Question: at which thickness of a film with (100) faces does the minimum direct gap of Al4GaP5 (I-4) reach 1.086 eV, within 0.020 eV? The answer is obtained from PBE calculations in GPAW. Lattice parameters and atomic positions come from an earlier relaxation with PBEsol. Calculations are available only at 4.3, 8.6, 13 and 17.3 Å.

At 17.3 Å, the calculation yields 1.177 eV. Run 1 was placed at a boundary setting and returned a value above the target. All remaining candidates lie on one side of it. The next run, at 13 Å, returned 1.079 eV. This satisfies the tolerance for the target value 1.086 eV, and the search ends after two runs.